Calculations with PW91 in SIESTA 5.4.2 are made one candidate at a time, to find which of 11 crystals of space group P4/mmm has a volume per atom of 15.69 Å³, within 0.40 Å³. The table below lists the mean atomic mass of each candidate, known beforehand.

| candidate | mean atomic mass (u) |
|---|---|
| Ba2LuCu3O6 | 61.36 |
| ScInN2 | 46.95 |
| BaPd2As2 | 100.00 |
| NiCu9Pt2 | 85.06 |
| Sr2TaBiO6 | 66.12 |
| InAg | 111.34 |
| AgAu | 152.42 |
| PdIr | 149.32 |
| Nb2Cu | 83.12 |
| Al5CoW2 | 70.19 |
| Sr2ZrSnO6 | 48.12 |

Guided by earlier results for crystals of space group P4/mmm, the search relies on the finding that those with a higher mean atomic mass mostly show a larger volume per atom.

To begin, BaPd2As2 is calculated. Its volume per atom is 22.60 Å³. Above the target, then. Next in line is ScInN2, chosen for its lower mean atomic mass of 46.95 u, and it gives 12.44 Å³. The last two points suggest, along a straight line, a mean atomic mass near 63.92 u. Among those left, Sr2TaBiO6 is closest at 66.12 u, and its result is 15.83 Å³. This crystal fits, and the search ends here.